# Finding a target formation energy among crystals that contain aluminium

The question was which of 10 crystals that contain aluminium had a formation energy of -0.44 eV/atom, within 0.03 eV/atom. We calculated the formation energy one candidate at a time, with MACE-MPA-0 in MACE 0.3.16. Earlier calculations gave the mean nearest-neighbour distance of each candidate. The table lists them.

```
candidate	structure	mean nearest-neighbour distance (Å)
AlNi	WC type	2.48
SrTiAl2O6	I-42m	1.98
Nb4AlN5	R-3m	2.16
AlGaIn2SbAs3	Cm	2.58
Al4InAs2P3	Imm2	2.42
Al4Cu2W3	C222	2.58
Al2In3Sb5	Imm2	2.74
Al2GaB3P6	P3m1	2.10
Al8Ga2Sb5AsP4	C2	2.48
Al5BO	C2	1.95
```

The choice followed earlier results for crystals that contain aluminium. In these, the formation energy was mostly higher where the mean nearest-neighbour distance was larger.

1. The search began with SrTiAl2O6, which gave -2.94 eV/atom.
2. This was too low. We picked AlGaIn2SbAs3, with a larger mean nearest-neighbour distance of 2.58 Å. The result was -0.23 eV/atom.
3. That was too high. So a crystal with a smaller mean nearest-neighbour distance came next: AlNi, with 2.48 Å. It gave -0.45 eV/atom.

The crystal matched the target. We stopped here.